Among 9 boron interstitials, one with a defect formation energy of 1.719 eV, within 0.200 eV, was sought. Candidates were calculated one after another with MACE-MPA-0 in MACE. For reference, the candidates' maximum shifts of a host atom from earlier calculations were as follows.

```
candidate   crystal structure                            defect  max. shift of a host atom (Å)
BaPd2As2               I4/mmm  B interstitial, cell of 26 atoms                          0.554
MgScB4                   Pmmm  B interstitial, cell of 25 atoms                          0.723
NbB2                   P6/mmm  B interstitial, cell of 25 atoms                          0.737
TiNbAl2Ru4               R-3m  B interstitial, cell of 33 atoms                          0.466
Co3W                 P6_3/mmc  B interstitial, cell of 25 atoms                          0.113
TiZn2Ni2Au               P4mm  B interstitial, cell of 25 atoms                          0.339
Nb2CO                   P-6m2  B interstitial, cell of 37 atoms                          0.063
Nb2C                     Pnma  B interstitial, cell of 25 atoms                          0.072
WN                    WC type  B interstitial, cell of 37 atoms                          0.740
```

Among boron interstitials, a larger maximum shift of a host atom had mostly gone with a higher defect formation energy in earlier results. The search used this as a guide, within boron interstitials only.

1. The first calculation, for the B interstitial in Nb2CO, returned −0.257 eV.
2. Too low. A larger maximum shift of a host atom was sought, and the B interstitial in TiZn2Ni2Au, at 0.339 Å, gave 0.500 eV.
3. The result lay below the target. The next candidate, the B interstitial in TiNbAl2Ru4, had a larger maximum shift of a host atom (0.466 Å) and gave 1.808 eV.

The match was found here, after three runs.